Which of these 14 films with (11-20) faces that contain sulfur has an electron affinity of 4.66 eV, within 0.04 eV? I answered this with PBE calculations in GPAW, one candidate after another. For reference, here is the band gap of every candidate from earlier calculations.

```
candidate,crystal structure,film,band gap (eV)
MgZn2CdS4(11-20),P3m1,6.0 Å,2.48
Pb3TeSeS(11-20),P3m1,6.6 Å,0.69
CdPbTeS(11-20),R3m,6.4 Å,1.85
Cd3TeSeS(11-20),P3m1,6.6 Å,1.48
Zn2TeS(11-20),R3m,6.2 Å,1.88
Hg3TeSeS(11-20),P3m1,4.5 Å,1.23
Zn2Hg2SeS3(11-20),P3m1,8.2 Å,1.34
ZnCd2S3(11-20),P3m1,8.1 Å,1.83
ZnHgSeS(11-20),R3m,8.3 Å,1.20
Be2Cd2TeS3(11-20),P3m1,9.8 Å,1.39
Cd3Hg3Te2S4(11-20),–,"7 Å, S at the surface",0.63
InCuSeS(11-20),P3m1,8.0 Å,0.25
LiGaS2(11-20),R3m,9.0 Å,1.91
MgCdS2(11-20),P3m1,4.1 Å,2.90
```

Among films with (11-20) faces that contain sulfur, a larger band gap has mostly gone with a smaller electron affinity in earlier results, so I let that guide which candidate to try.

1. Starting with Pb3TeSeS(11-20), I obtain an electron affinity of 3.95 eV.
2. The result is too low. Next is InCuSeS(11-20), whose band gap is smaller at 0.25 eV, and it gives 4.66 eV.

This crystal meets the target within the tolerance, and I stopped after two runs.